To find a crystal among 10 crystals of space group Cmmm whose Debye temperature equals 350.53 K within 20.00 K, we calculated the Debye temperature candidate by candidate using PET-OMAD-S in UPET.

The candidates and their volume per atom, taken from earlier calculations, are summarised in the following table.

| candidate | volume per atom (Å³) |
|---|---|
| ZrTa | 19.3 |
| Si2SnPbO8 | 10.4 |
| TaWSi2Ge2 | 14.6 |
| Cs2InAgBr3Cl3 | 30.8 |
| V4C3O | 8.8 |
| BaNaAl8 | 22.1 |
| W2MoS9 | 27.0 |
| Y2ScAlN4 | 12.4 |
| Ga2Tl2Te3Se | 28.5 |
| NbMo | 16.3 |

Since earlier results for crystals of space group Cmmm show that a lower Debye temperature is mostly found where the volume per atom is larger, the search was directed accordingly.

The initial calculation, for V4C3O, gives 824.30 K.

The value exceeds the target, and we therefore selected W2MoS9, whose volume per atom of 27.0 Å³ is larger. Its calculation gives 334.20 K.

This crystal is therefore the one sought, and the search ended after two runs.